**A worked example: screening single layers that contain selenium by electron affinity**

We have 10 single layers that contain selenium, and we want to find one with an electron affinity of 4.39 eV, within 0.09 eV. The electron affinity is calculated with WC in GPAW, one candidate at a time. The crystal structures used here were relaxed beforehand with a different method, r2SCAN. Before we begin, it helps to look at the band gap of each candidate. The values come from earlier calculations and are shown below.

| candidate | band gap (eV) |
|---|---|
| Al2TeSe | 1.79 |
| ZrSn2Se5S | 0.38 |
| HfSn3Se2S6 | 0.45 |
| Sn2SeS3 | 1.04 |
| Hf2SeS3 | 0.97 |
| AlSe | 1.99 |
| Al6TeSe5 | 1.95 |
| ZrSn2Se6 | 0.28 |
| ZrHfSe4 | 0.43 |
| W2MoSe2S4 | 1.62 |

When we choose among the candidates, a pattern from earlier results helps. In single layers that contain selenium, those with a larger band gap mostly have a smaller electron affinity.

We start with ZrSn2Se5S, whose electron affinity comes out as 5.64 eV. Since the value exceeds the target, the next candidate should have a larger band gap. The calculation for Sn2SeS3, whose band gap is 1.04 eV, gives 5.25 eV. To bring the value down, a crystal with a larger band gap is needed. W2MoSe2S4, with a band gap of 1.62 eV, gives 4.01 eV. The search has now run its course without finding the crystal it was looking for. Based on the results and the rule we followed, the band gap of that crystal should lie between 1.04 eV and 1.62 eV. The remaining candidates all lie outside this range. For reference, the closest result was that of W2MoSe2S4, at 4.01 eV.